Search for the biaxial strain in the (100) plane that brings the strain normal to the plane of LiNiP2O7 (C2) to −1.1 %, within 0.1 %. The values are calculated with r2SCAN in the unnamed plane-wave code. Only the following settings are available: -1.6, -0.8, +0.8 and +1.6 %.

The search begins at −0.8 %, with a result of 0.6 %.

Because a crystal that is stretched in a plane usually gets thinner across it and the current value is too high, the next setting to try is +0.8 %. This yields −0.5 %.

The last two runs define a straight line. It hits the target near +1.67 %. The run at +1.6 %, the nearest setting, gives −1.0 %.

The target was −1.1 %. This result is within the tolerance, so the search ends.